Here the strain along [100] under uniaxial stress is varied until the uniaxial stress of Zr3GeO8 (I-42m) comes to 2.075 GPa, allowing 0.200 GPa either way. Each run is a SevenNet-l3i5+D3(BJ) calculation in SevenNet. Only the following settings can be run: -1, -0.5, +0.5 and +1 %.

A first run at -1 % comes out at -2.130 GPa. Here it helps to recall that more stretching needs more tensile stress. The value is currently too low, so the next run uses -0.5 % and gives -1.082 GPa. The linear estimate from the last two runs is about +1.01 %. The nearest setting I can use is +1 %, and it gives 1.997 GPa. This result is close enough to 2.075 GPa, and the search ends after three runs.

To keep track, this table collects each run mentioned above in chronological order.

| strain (%) | uniaxial stress (GPa) |
|---|---|
| -1 | -2.130 |
| -0.5 | -1.082 |
| 1 | 1.997 |